We search 16 crystals that contain aluminium for a Young's modulus of 376.2 GPa within 10.0 GPa, computing one candidate at a time with PET-OMAD-S+D3(BJ) in UPET 0.3.1.

We start from known values. The next table gives the formation energy of each candidate from earlier work.

```
candidate           formation energy (eV/atom)
Al4AsP3 (P-43m)                        -0.4697
Al4As3P (P-43m)                        -0.3931
Al3GaIn2As3P3 (Cm)                     -0.3036
Sc2Al3InN6 (Amm2)                      -1.3234
NaAlSi2N4 (I-4)                        -1.1739
Al3GaInAs5 (Pm)                        -0.2828
Al3AsPN (P3m1)                         -0.4769
Al8Sb6AsP (Amm2)                       -0.1095
AlGa3SbAs3 (Amm2)                      -0.2176
Al3InSb2As2 (C2)                       -0.1492
Sc2AlGa2N5 (R3m)                       -1.2689
Al3Ga2InAs3P3 (Cm)                     -0.3338
AlGa7As5P3 (Cm)                        -0.3138
Al3Ga2In5As10 (Pm)                     -0.2082
Y2Sc2AlN5 (R3m)                        -1.8770
Al3GaAs2P2 (Pm)                        -0.3990
```

Past results for crystals that contain aluminium guide the search. In these crystals a higher formation energy mostly means a lower Young's modulus.

First you compute NaAlSi2N4 and get 203.4 GPa.

To raise the value, you take Sc2Al3InN6, with a lower formation energy (-1.3234 eV/atom), and obtain 382.5 GPa.

That matches the target of 376.2 GPa, and the search ends after two runs.